Search for the biaxial strain in the (10-10) plane at which TaMoN2 (P6_3/mmc) reaches a target strain normal to the plane

For TaMoN2 (P6_3/mmc), the biaxial strain in the (10-10) plane is varied until the strain normal to the plane comes within 0.1 % of −1.2 %, with each setting calculated in MACE 0.3.16 at the MACE-MPA-0 level. Calculations can be performed only at -1.5, -0.75, +0.75 and +1.5 %.

At −0.75 %, a value of 0.7 % is obtained in the first run. The next setting is +0.75 %, since the value so far is too high and a crystal that is stretched in a plane usually gets thinner across it. The run with +0.75 % returns −0.6 %. A linear estimate places the target at about +1.44 %. Since +1.5 % is the nearest setting available, the next run is made there, with a result of −1.2 %. The target is thereby met within the tolerance, so no further runs are made.

A complete record of the runs is given in the following table, ordered as they were performed.

```
strain (%),normal strain (%)
-0.75,0.7
0.75,-0.6
1.5,-1.2
```